Target mean nearest-neighbour distance: candidates among crystals of space group Amm2

Using the unnamed code with PBEsol, we calculate the mean nearest-neighbour distance of 12 crystals of space group Amm2 one by one until one comes to 2.274 Å, within 0.020 Å.

The mean atomic masses of the candidates, known in advance, are:

```
candidate    mean atomic mass (u)
Ag5PS4Cl2                   64.12
Ti2CoNiSi2                  44.92
Al2In2AsP3                  56.43
V3Rh5                       83.42
Sc3BiSe2O4                  56.58
CaMg5GeSnO2                 38.49
GdYGe2                      97.85
Ga3AlAs4                    66.98
Ti3VMn4B4                   38.13
CoRh                        80.92
WMo4C5                      62.77
KZr2AlO6                    34.45
```

Earlier results for crystals of space group Amm2 show that those with a higher mean atomic mass mostly have a larger mean nearest-neighbour distance. This guides the choice of candidates.

We begin with V3Rh5, which gives 2.607 Å. To bring the value down, the next candidate has a lower mean atomic mass. This is Sc3BiSe2O4 at 56.58 u, giving 2.285 Å. This is within the tolerance, so this crystal is the one sought.